This search looked for the strain along [0001] under uniaxial stress that brought the density of Sc2GaIn2N5 (R3m) to 6.394 g/cm³, within 0.006 g/cm³, using PET-OMat-S calculations in UPET. Runs were possible only at 0, +1, +2 and +3 %.

The search began at 0 %, which gave 6.475 g/cm³. The value so far was too high. Since stretching a crystal usually lowers its density, the next run used +1 %, which gave 6.435 g/cm³. From the last two runs, a linear estimate placed the target near +2.0 %. The closest setting that could be used was +2 %, where the value was 6.393 g/cm³. This met the target within the tolerance. In all, three runs were made.